The aim here is to find the biaxial strain in the (11-20) plane at which GaIn3AsN3 (P3m1) attains a mean nearest-neighbour distance of 2.2340 Å, to within 0.0008 Å. The answer comes from calculations with GFN1-xTB, run in tblite. Calculations are available only at the following settings: -1, 0, +1 and +2 %.

The search begins at 0 %, where the result is 2.2245 Å. It is well established that stretching a crystal usually moves its atoms apart. As the current result was too low, the setting +2 % was the sensible next choice, and it returned 2.2335 Å. With this result inside the tolerance, the search is complete after two runs.